Which of 16 crystals of space group C2/c has a minimum direct gap of 5.582 eV, to within 0.200 eV? I answer it with HSE06@PBE in GPAW 26.7.0, one candidate after another. Before these calculations, PBEsol serves to relax the crystal structures. Here is the known mean atomic mass of every candidate.

```
candidate    mean atomic mass (u)
SrAl4O7                     25.63
LaNbO4                      49.30
Au2GeO2                     99.71
CsSbO2                      71.67
RbSbO2                      59.81
HfSiO4                      45.10
K2HfF6                      41.19
AlTlF4                      51.23
NbAlO4                      30.65
KSbO2                       48.21
ZnCdSi2O6                   33.00
SnSiO4                      35.13
InAuS3                      81.59
SbS2                        61.96
YTaO4                       55.64
ZnAg2C4S4N4                 34.23
```

For crystals of space group C2/c, earlier results show the minimum direct gap mostly falling as the mean atomic mass rises. I use this to pick the next candidate.

My first calculation is for NbAlO4 and gives 4.909 eV.

That is too low, so I take a crystal with a lower mean atomic mass next: SrAl4O7, whose mean atomic mass is 25.63 u. It gives 5.588 eV.

This lies within the tolerance, so the search ends with this crystal after two runs.